We have 11 crystals of space group P4mm that contain oxygen and want one whose shear modulus is 43 GPa, plus or minus 1 GPa. One candidate at a time, we calculate it with PBEsol in the unnamed plane-wave code.

Each candidate's formation energy is already known from earlier calculations, and the table shows them.

```json
[
  {"candidate": "HfTiPb2O6", "formation energy (eV/atom)": -2.47},
  {"candidate": "Th2SbIO2", "formation energy (eV/atom)": -2.49},
  {"candidate": "Th2PIO2", "formation energy (eV/atom)": -2.59},
  {"candidate": "VCdO3", "formation energy (eV/atom)": -1.75},
  {"candidate": "W2SO5", "formation energy (eV/atom)": -1.81},
  {"candidate": "TiSnPb2O6", "formation energy (eV/atom)": -1.92},
  {"candidate": "Th2BiIO2", "formation energy (eV/atom)": -2.42},
  {"candidate": "Th2AsIO2", "formation energy (eV/atom)": -2.58},
  {"candidate": "ZrTiPb2O6", "formation energy (eV/atom)": -2.46},
  {"candidate": "LaAg2BiSe2O2", "formation energy (eV/atom)": -1.34},
  {"candidate": "CaTi2PbO6", "formation energy (eV/atom)": -2.79}
]
```

We can lean on what is known for crystals of space group P4mm that contain oxygen. There, those with a higher formation energy have mostly shown a lower shear modulus, and this guides the choice.

So we try VCdO3 first, and the shear modulus is 17 GPa. The result is below the target, so we pick a crystal with a lower formation energy, namely CaTi2PbO6 at -2.79 eV/atom, and get 49 GPa. Using a straight line through the two latest results, we'd want a formation energy of about -2.60 eV/atom. Among those left, Th2PIO2 is nearest at -2.59 eV/atom, and its result is 43 GPa. That is within the tolerance, so this crystal is the one we were looking for, found after three runs.